## Finding a target mean nearest-neighbour distance among crystals of space group Cm that contain selenium

Among 11 crystals of space group Cm that contain selenium, we seek one whose mean nearest-neighbour distance is 2.559 Å, to within 0.010 Å. Runs in the unnamed code with PBE+D3(BJ) give the mean nearest-neighbour distance candidate by candidate.

For every candidate, the mean atomic mass is known in advance:

\begin{tabular}{lr}
\hline
candidate & mean atomic mass (u) \\
\hline
Ga2In2TeSe3 & 91.70 \\
In6Se5S & 92.99 \\
AlGa2In3Se6 & 82.06 \\
Al6Se5S & 49.07 \\
Ga6Se5S & 70.44 \\
Bi2Sb4Te7Se2 & 130.41 \\
Al4Ga2Tl6Se9S3 & 95.02 \\
Zr2SeS3 & 59.60 \\
W3SeS5 & 87.87 \\
P4Se5S & 55.08 \\
Sn3Se5S & 87.01 \\
\hline
\end{tabular}

Earlier results for crystals of space group Cm that contain selenium show a trend: the mean atomic masses and mean nearest-neighbour distances mostly rise together. This trend steers the choice of the next candidate.

The first calculation treats P4Se5S and yields 2.356 Å. That is too low, so the next candidate has a higher mean atomic mass: AlGa2In3Se6, at 82.06 u. It gives 2.568 Å. This crystal is the one the search looks for, and the search ends after two runs.